Which of 14 crystals that contain cadmium has a mean nearest-neighbour distance of 2.137 Å, within 0.040 Å? The mean nearest-neighbour distance was calculated for one candidate at a time with MACE-MPA-0 in MACE. The known mean atomic masses of the candidates are as follows.

```
candidate     structure  mean atomic mass (u)
Cd4Te3Se          P-43m                113.93
CaCd3C4O12          P-1                 30.87
Ti4AlCdC2         P-6m2                 44.36
CdZnS2            I-42d                 60.48
Cs4CdPb3Br12      Im-3m                111.22
Al2CdS4             I-4                 42.09
Mg2ZnCdS4          P4mm                 44.33
KScCd2F8             Cm                 38.40
Cd2HgTe2Se        I-4m2                126.60
Cd3SO2            P-3m1                 66.88
GaCdAgPt          F-43m                121.27
Cd3Se2S            Imm2                 87.87
CdSiO3             R-3c                 37.70
In2CdGeSb4        I-42m                112.72
```

The selection is guided by earlier results for crystals that contain cadmium: in these, a higher mean atomic mass mostly goes with a larger mean nearest-neighbour distance.

Starting with Cd4Te3Se, the result is 2.780 Å.

As the result exceeds the target, the search moves to a lower mean atomic mass. The next candidate, CdZnS2 (60.48 u), yields 2.416 Å.

The value lies above the target. CdSiO3, whose mean atomic mass is lower at 37.70 u, is therefore calculated next and gives 1.921 Å.

The last two results define a straight line. It reaches the target at a mean atomic mass of about 47.64 u. Among those left, Ti4AlCdC2 is closest, at 44.36 u, and gives 2.321 Å.

Linear estimate from the last two points: target at a mean atomic mass of about 41.30 u. Closest remaining candidate: Al2CdS4, at 42.09 u. Result: 2.315 Å.

To lower the result, a candidate with a lower mean atomic mass is needed. KScCd2F8, at 38.40 u, gives 2.123 Å.

The result falls within the tolerance, so this crystal is the one that was looked for, and the search ends after six runs.